Task: find which of 13 crystals that contain zinc has a Young's modulus of 53.0 GPa within 4.0 GPa, calculating the Young's modulus with PBEsol in the unnamed plane-wave code for one candidate at a time. Volume per atom for each candidate, from earlier calculations:

```
candidate,structure,volume per atom (Å³)
Zn6Te3SeS2,P31m,23.964
Zn5CdTe6,P31m,28.861
ZnWN2,P6_3/mmc,9.736
Zn2CdTe2Se,Cm,27.811
HfZn2Ge,P4/mmm,15.798
ZnGeP2,P-4m2,19.665
Mg2Zn2CdTe5,I-4m2,31.266
Ta2Zn3CdN6,C2,11.894
ZnCd3HgSe5,Cm,27.001
MgZnSiGeP4,I-4,20.270
MgZnGeS4,Imma,19.350
Zn4TeSe2S,Pm,22.820
Zn2GaNO2,Cmc2_1,11.676
```

The choice is guided by earlier results for crystals that contain zinc: a larger volume per atom mostly means a lower Young's modulus.

1. Start with Zn2GaNO2: 153.1 GPa.
2. Above the target, so a larger volume per atom is needed: MgZnSiGeP4, at 20.270 Å³, gives 102.1 GPa.
3. The last two results, joined by a straight line, point to a volume per atom near 28.544 Å³. Zn5CdTe6, at 28.861 Å³, comes nearest and gives 56.2 GPa.

So this crystal is the one sought.